**AlInSbP (P3m1): the biaxial strain in the (11-20) plane required for a specified density**

Calculations with PBEsol in VASP 6.6.1 were used to establish the biaxial strain in the (11-20) plane at which AlInSbP (P3m1) attained a density of 4.444 g/cm³, with a tolerance of 0.007 g/cm³. The grid of settings comprised 0, +0.75, +1.5 and +2.25 % only.

Starting at 0 %, we obtained 4.492 g/cm³.

The result was too high. It is known that stretching a crystal usually lowers its density. The search therefore moved to +0.75 %, and this run gave 4.449 g/cm³. The value was within the tolerance, and the search was complete after two runs.